# Finding a target density among crystals of space group P4/mmm

Search among 10 crystals of space group P4/mmm for a density of 6.9 g/cm³, tolerance 0.4 g/cm³. Each candidate run separately with PW91 in Quantum ESPRESSO 7.5. Table of candidates with their known mean atomic mass:

```
candidate  mean atomic mass (u)
ZrHfN2                       74
SnPbTeS                     121
TiTaW2                      149
Zr2CN                        52
ZrNbN2                       53
TaW2Mo                      161
Pb2TeS                      144
YAlN2                        36
ZrVC2                        42
TaNbW2                      160
```

Among crystals of space group P4/mmm, earlier results link a higher mean atomic mass to a higher density in most cases. The choice follows this.

1. First calculation, YAlN2: 4.9 g/cm³.
2. Too low a result points to a higher mean atomic mass, and ZrNbN2, at 53 u, is calculated next, yielding 7.7 g/cm³.
3. Linear estimate for mean atomic mass: 48 u. Zr2CN is closest among those left, with 52 u. Value 6.9 g/cm³.

This crystal is the one we wanted. Search done after three runs.